This entry looks for a formation energy of −0.4234 eV/atom, to within 0.1000 eV/atom, among 12 crystals that contain titanium, calculating one candidate at a time with PBEsol in VASP 6.6.1.

Known volumes per atom of the candidates, taken from earlier calculations:

| candidate | structure | volume per atom (Å³) |
|---|---|---|
| Ti2NbVSi4 | Pmm2 | 14.161 |
| ZrTiPb2O6 | P4mm | 13.536 |
| HfTiTaO6 | Imm2 | 10.015 |
| TiTa | I4_1/amd | 17.029 |
| Ti3SnO8 | R-3 | 9.898 |
| TiAl3Ni2 | P4/mmm | 13.052 |
| TiWCN | P4/mmm | 9.832 |
| ZrTiGe2 | P2/m | 17.116 |
| HfTiCrN3 | P3m1 | 9.682 |
| TiHgN2 | P6_3/mmc | 16.222 |
| CaTiO3 | Pnma | 11.055 |
| ScTiRuBiO6 | R3 | 11.997 |

Among crystals that contain titanium, a larger volume per atom has mostly gone with a higher formation energy in earlier results, so the choice is made with that in mind.

TiWCN is calculated first and gives −0.7029 eV/atom.

The result lies below the target, so the search moves to a larger volume per atom. HfTiTaO6, at 10.015 Å³, gives −3.0478 eV/atom.

The result for HfTiTaO6 moved away from the target, against the rule of thumb, so volume per atom is not all that counts. The search goes on. With the value too low, TiHgN2 comes next for its larger volume per atom of 16.222 Å³, and it gives −0.4462 eV/atom.

Close enough to −0.4234 eV/atom. This crystal is the one, found after three runs.